This search looks for the shear strain between [001] and [110] that gives Mg4Se3S (Pm-3m) a minimum direct gap of 1.70 eV ± 0.01 eV. The runs are made with PBE in VASP. Results can be obtained at 0, +1.2, +2.4 and +3.6 % only.

The first run, at 0 %, gives 1.88 eV. The first run used an end setting. Its result is too high. So the remaining candidates all lie on one side. The run at +2.4 % comes next. It yields 1.76 eV. The linear estimate from the last two runs is about +3.6 %. The next run uses the nearest available setting, +3.6 %, and gives 1.70 eV. The result is close enough to the target. No further runs are needed.